Question: at which biaxial strain in the (001) plane does the mean nearest-neighbour distance of Ba2TiTaO6 (P4/mmm) reach 2.1579 Å, within 0.0020 Å? We answer this with PBEsol calculations in VASP 6.6.1. The list of possible settings is fixed: -3, -2, -1 and 0 %. Runs at other settings are not possible.

At 0 %, the first calculation gives 2.1681 Å. So far the result is too high. From physics, stretching a crystal usually moves its atoms apart. The next setting is chosen on the side this points to. −1 % gives 2.1582 Å. This matches 2.1579 Å within the tolerance. No further runs are needed.